Suppose we want a crystal with a band gap of 3.0 eV, give or take 0.2 eV, among 10 crystals that contain zirconium. We calculate the band gap of the candidates one by one with r2SCAN, using VASP. Before these calculations, the structures had been relaxed with another method, LDA. The table below gives the known mean atomic mass of each candidate.

```
candidate      structure  mean atomic mass (u)
ZrHf2Si2SnO12         C2                  45.3
ZrInIr4            F-43m                 162.5
ZrTiO4              Pmmn                  33.8
ZrRu2MoN2           P4mm                  69.6
ZrHfPb2O6         P4/mmm                  78.0
BaZr2PbO6         P4/mmm                  62.3
Sr2ZrNbO6         P4/mmm                  45.5
NaLaZr2O6           Amm2                  44.0
ZrHfV2W2            Pmma                 123.2
Zr6HfTaSi8            Pm                  70.7
```

Among crystals that contain zirconium, earlier results show that the band gap is mostly smaller when the mean atomic mass is higher. This guided which candidate we tried.

The first candidate is NaLaZr2O6, and its band gap comes out as 4.0 eV.

That is too high. The next candidate should have a higher mean atomic mass, so we choose BaZr2PbO6, with 62.3 u, and obtain 3.9 eV.

We need to bring the value down, so the next crystal should have a higher mean atomic mass. We pick ZrHfPb2O6 (78.0 u) and get 2.9 eV.

With this result the crystal meets the requirement, and the search stops.